One at a time, 15 crystals that contain indium are calculated with r2SCAN in the unnamed plane-wave code until one has a band gap of 1.50 eV, within 0.08 eV. The structures used here were relaxed in advance at the PBEsol level.

Below are the candidates and their already known mean atomic mass.

| candidate | structure | mean atomic mass (u) |
|---|---|---|
| AlGa2In3N6 | P3m1 | 50 |
| Sc3InN4 | R-3m | 38 |
| Al5In3P8 | Cm | 45 |
| ScGa2InN4 | P3m1 | 44 |
| In2Co3S2 | R-3m | 67 |
| Al2GaInS5O | P1 | 41 |
| In5Ag2 | C2/m | 113 |
| InGe2Sb3Te4Se4 | Cm | 104 |
| NaInO | P4/mmm | 51 |
| GaIn3Sb2N2 | Pm | 86 |
| Al3GaIn2N6 | Cm | 39 |
| In3Ag3AuSb | Pmm2 | 123 |
| Al2InAsP2 | P3m1 | 51 |
| ZnIn2O4 | spinel | 51 |
| InFe3Co2Ir2 | Pmmm | 98 |

Earlier results for crystals that contain indium show that those with a higher mean atomic mass mostly have a smaller band gap. This guides the choice here, though the rule is drawn from crystals that contain indium only.

1. For Al3GaIn2N6, the first candidate, the band gap is 2.07 eV.
2. Too high. The next candidate should have a higher mean atomic mass, so NaInO (51 u) is tried. It gives 0.00 eV.
3. Linear estimate from the last two results: a mean atomic mass of about 42 u. The closest remaining candidate is Al2GaInS5O, at 41 u. It gives 1.94 eV.
4. Joining the last two points with a straight line gives a mean atomic mass near 43 u. ScGa2InN4, with 44 u, is nearest among the rest and gives 1.51 eV.

Having found the crystal that meets the target, the search stops after four runs.